For LaYMgO4 (I4mm), the pressure was sought at which the density equalled 6.155 g/cm³ to within 0.010 g/cm³. The runs used LDA in CP2K 2026.2. Calculations could be carried out only at 0, 2, 4 and 6 GPa.

A first calculation was made at 4 GPa. The result was 6.223 g/cm³.

The run left the value too high. As pressure raises the density, the setting was moved to 2 GPa, and the result was 6.152 g/cm³.

With the result within the tolerance around the target of 6.155 g/cm³, the search was complete after two runs.